## A screen of crystals with the half-Heusler structure by maximum zone-centre phonon frequency without LO shift

Calculations with optB88-vdW, run in SIESTA 5.4.2, are made one candidate at a time to find which of 10 crystals with the half-Heusler structure reaches a maximum zone-centre phonon frequency without LO shift of 273.4 cm⁻¹, within 6.0 cm⁻¹. Below, the mean nearest-neighbour distance of each candidate is given as found in earlier calculations.

```
candidate	mean nearest-neighbour distance (Å)
RuMoSi	2.523
NaSrSb	3.290
YNiBi	2.805
NaSrP	3.042
ScRhSe	2.653
CoMoSi	2.408
IrMoSi	2.543
ScRhS	2.578
NaSrAs	3.109
YPtBi	2.925
```

Among crystals with the half-Heusler structure, a larger mean nearest-neighbour distance mostly goes with a lower maximum zone-centre phonon frequency without LO shift, according to earlier results. The search uses this to choose the next candidate. The search begins with ScRhSe. Its maximum zone-centre phonon frequency without LO shift is 216.3 cm⁻¹. The value falls short of the target, so the next choice is CoMoSi, whose mean nearest-neighbour distance is smaller at 2.408 Å. Its result is 314.8 cm⁻¹. Next comes RuMoSi, whose mean nearest-neighbour distance of 2.523 Å is closest to the linear estimate of 2.511 Å. Its result is 307.0 cm⁻¹. Too high. A larger mean nearest-neighbour distance should help, so ScRhS (2.578 Å) comes next and yields 242.8 cm⁻¹. A linear estimate from the last two results places the target near a mean nearest-neighbour distance of 2.552 Å. The closest remaining candidate is IrMoSi (2.543 Å), which yields 274.0 cm⁻¹. This crystal meets the target within the tolerance, which ends the search after five runs.